## Finding a target density among crystals of four elements

Which of 14 crystals of four elements has a density of 8.51 g/cm³, within 0.20 g/cm³? I calculated the density with SevenNet-l3i5 in SevenNet, one candidate at a time.

The known mean atomic mass of the candidates is as follows.

| candidate | mean atomic mass (u) |
|---|---|
| BaTiGaIr (F-43m) | 111.8 |
| MnFeNiPt (Pmmm) | 91.1 |
| Ti2Nb3VN6 (P3m1) | 42.5 |
| GaBAsN (P3m1) | 42.4 |
| Hf2SiSnO8 (Imm2) | 52.6 |
| Ti3VMn4B4 (Amm2) | 38.1 |
| Al6CoCu4Rh (P2/m) | 48.2 |
| LiZrNbAg (Pmm2) | 74.7 |
| MnCoBiSb3 (Pm) | 114.7 |
| ScZn2Al3O8 (Cm) | 27.5 |
| GaInB2N4 (Pm) | 32.8 |
| Ba2NbAlO6 (P4/mmm) | 49.1 |
| MgPb2SeS2 (P-3m1) | 97.0 |
| Ca3Al2GaSb (Imm2) | 52.2 |

Among crystals of four elements, earlier results show that those with a higher mean atomic mass mostly have a higher density. I used this to guide the choice. For the first candidate, Ti2Nb3VN6, the density is 6.92 g/cm³. That is too low, so I turned next to a crystal with a higher mean atomic mass: Hf2SiSnO8, whose mean atomic mass is 52.6 u. It gives 7.61 g/cm³. A straight line through the last two results puts the target at a mean atomic mass of about 65.8 u. Of the remaining candidates, LiZrNbAg comes nearest, at 74.7 u. It gives 6.73 g/cm³. Here the result for LiZrNbAg went against the rule of thumb, away from the target. Since the mean atomic mass does not settle it, the search continues. Since the result is too low, the next candidate has a higher mean atomic mass. I chose MgPb2SeS2 (97.0 u), which gives 6.48 g/cm³. The rule of thumb failed for MgPb2SeS2, whose result moved away from the target. The mean atomic mass is not the only factor, so I went on with the search. Since the result is too low, the next candidate has a higher mean atomic mass. I chose MnCoBiSb3 (114.7 u), which gives 8.47 g/cm³. I therefore take this crystal as the answer to the search, after five runs in total.